Finding the biaxial strain in the (0001) plane at which Zr2PtS6 (P-31m) reached a chosen volume per atom

The aim of this part was to find the biaxial strain in the (0001) plane at which the volume per atom of Zr2PtS6 (P-31m) reached 22.2 Å³, within 0.1 Å³. To answer this, calculations were run with rev-vdW-DF2 in VASP. Runs were possible only at the settings -1, 0, +1 and +2 %, so the calculations were limited to these values.

The first run, at 0 %, gave 21.7 Å³. At this point the value was too low. From physics, stretching a crystal usually gives it more volume. Following this, +1 % was run next and gave 21.9 Å³. The last two runs, joined by a straight line, pointed to about +2.5 %. Since the nearest available setting was +2 %, the run was made there. It gave 22.2 Å³. This was within the tolerance of the target, so the search ended.